**Searching among crystals that contain indium for a wanted formation energy**

Here we search 12 crystals that contain indium for one with a formation energy of -0.245 eV/atom, with a tolerance of 0.040 eV/atom. Each step is a PBE calculation in GPAW for a single candidate.

Earlier calculations give the volume per atom for every candidate, as shown in the following table.

```
candidate           volume per atom (Å³)
Sc2InN3 (P-3m1)                   11.939
ScAlInN3 (Cm)                     13.496
AlGaIn2O6 (P-6m2)                 11.699
InTl (Imma)                       28.906
YSc2InN4 (P4/mmm)                 12.729
La2In3Sn2Pb (Pmmm)                28.038
GaInTeSe (Fmmm)                   29.162
InAs (wurtzite)                   29.412
Sr2GaIn2Pb (P3m1)                 31.560
InAuTe2 (P3m1)                    34.798
Li4InAuSn2 (R-3m)                 18.387
Al2In3As4P (Cm)                   26.238
```

Earlier results for crystals that contain indium show that those with a larger volume per atom mostly have a higher formation energy. We can use this to guide our choice.

Our first calculation is for Al2In3As4P, with a result of -0.344 eV/atom. To bring the value up toward the target, we try La2In3Sn2Pb, with a larger volume per atom of 28.038 Å³. The result is -0.527 eV/atom. Against our expectation, La2In3Sn2Pb gives a result further from the target. Clearly more than the volume per atom matters here, and we carry on. To bring the value up toward the target, we try Sr2GaIn2Pb, with a larger volume per atom of 31.560 Å³. The result is -0.409 eV/atom. We are below the target, so we go to InAuTe2, whose volume per atom of 34.798 Å³ is larger. This gives -0.211 eV/atom. This is within the tolerance of the target, so this crystal is the one we were looking for.